Which of 17 crystals of space group I4/mmm has a density of 8.641 g/cm³, within 0.400 g/cm³? This is answered by calculating the density of one candidate at a time, with PBE in the unnamed plane-wave code.

The following table shows the mean atomic mass of all candidates, known in advance.

| candidate | mean atomic mass (u) |
|---|---|
| Bi | 208.98 |
| Be2Sb | 46.59 |
| Si3S | 29.08 |
| SiS3 | 31.07 |
| Y3AlN4 | 43.72 |
| La4O | 114.33 |
| Cu2Os | 105.77 |
| HfSi3 | 65.69 |
| Ni | 58.69 |
| ZrB2 | 37.61 |
| HfTa4F | 153.55 |
| MgZr2Au2 | 120.14 |
| SnH2 | 40.24 |
| Ni3F | 48.77 |
| Nb2SiO2 | 49.18 |
| Y2HfF | 93.83 |
| Ga2SnO2 | 58.03 |

Earlier results for crystals of space group I4/mmm show that those with a higher mean atomic mass mostly have a higher density. This guides the choice of candidates.

For the first candidate, Si3S, the calculation gives 2.893 g/cm³.

Too low, so the next choice is MgZr2Au2, whose mean atomic mass is higher (120.14 u). The result is 8.753 g/cm³.

This crystal fits the search, and no further candidates are needed.